Search among crystals that contain zirconium for a target minimum direct gap

Runs with r2SCAN0 in VASP are used to find a crystal with a minimum direct gap of 3.458 eV, within 0.200 eV. There are 10 crystals that contain zirconium to choose from, and they are calculated one at a time. The structures used here come from an earlier relaxation with PBEsol. For every candidate, the mean atomic mass is already known. It is given in the table below.

<table>
<tr><th>candidate</th><th>mean atomic mass (u)</th></tr>
<tr><td>ZrSe2 (Pca2_1)</td><td>83.06</td></tr>
<tr><td>NaLaZr2O6 (P4/mmm)</td><td>44.03</td></tr>
<tr><td>Zr2GeO6 (C2)</td><td>39.01</td></tr>
<tr><td>ZrO2 (P4_2/nmc)</td><td>41.07</td></tr>
<tr><td>BaSrZr2O6 (R3m)</td><td>50.34</td></tr>
<tr><td>ZrHfTi2O8 (P2)</td><td>41.12</td></tr>
<tr><td>KZr2AlO6 (Amm2)</td><td>34.45</td></tr>
<tr><td>ZrTiPb2O6 (Pmm2)</td><td>64.95</td></tr>
<tr><td>Ba2ZrSnO6 (Fm-3m)</td><td>58.06</td></tr>
<tr><td>SrZrO3 (cubic perovskite)</td><td>45.37</td></tr>
</table>

For crystals that contain zirconium, earlier results link mean atomic mass and minimum direct gap. A higher value of one mostly comes with a lower value of the other. The choice of candidates follows this.

The first candidate is BaSrZr2O6. Its minimum direct gap comes out as 6.034 eV. This is above the target. The next crystal is ZrSe2, whose mean atomic mass of 83.06 u is higher. It gives 2.411 eV. By a straight line through the last two points, the target lies near a mean atomic mass of 73.60 u. Of the candidates left, ZrTiPb2O6 is closest, with 64.95 u. It yields 4.674 eV. The mean atomic mass of the wanted crystal is expected between 64.95 u and 83.06 u. This follows from the results so far and the rule used in the search. No untried candidate falls between these values. The search closes after three runs. The nearest result is that of ZrSe2, at 2.411 eV.